The thickness of a film with (11-20) faces at which EuGe2 (P6/mmm) reaches the target work function

At which thickness of a film with (11-20) faces does the work function of EuGe2 (P6/mmm) reach 3.520 eV, within 0.020 eV? Calculations with PBE in VASP 6.6.1 are used to find out. Runs can be performed at 4.4, 6.6, 8.8 and 11 Å and at no other settings.

Run one is made at 8.8 Å and gives 3.635 eV.
The value is above the target, but the direction of change is not yet known. At 6.6 Å, a second run gives 3.791 eV.
The last step went the wrong way. The next run is therefore at 11 Å, on the other side, and gives 3.524 eV.
With the target at 3.520 eV, the result falls within the tolerance. The search therefore stops.